The aim is to find which of 12 crystals that contain lithium has a minimum direct gap of 3.7 eV, within 0.2 eV. The minimum direct gap is calculated for one candidate at a time with AM05 in Quantum ESPRESSO. The calculations used crystal structures that had been relaxed beforehand with PBEsol. The candidates and their known mean atomic masses are listed in the table.

```
candidate           mean atomic mass (u)
NaLi5P2 (P3m1)                        15
LiBe2BO3F2 (R32)                      14
Li2NbBiO6 (R3)                        41
LiPb2BiO6 (R3)                        73
Cs2LiGaCl6 (Fm-3m)                    56
LiAu7O4 (C2/m)                       121
Li2TaNbSe6 (R3)                       76
KLiTa2O6 (R3)                         50
LiH2N (I-4)                            6
LiCu7O4 (C2/m)                        43
NaLi5Bi2 (P3m1)                       59
Li3AlH6 (R-3)                          5
```

The choice was guided by earlier results for crystals that contain lithium, among which those with a higher mean atomic mass mostly have a smaller minimum direct gap. For the first candidate, NaLi5Bi2, the result is 0.5 eV. The value lies below the target. The next candidate, Li3AlH6, has a lower mean atomic mass of 5 u and gives 3.7 eV. The result for Li3AlH6, 3.7 eV, is close enough to 3.7 eV, and the search ends here.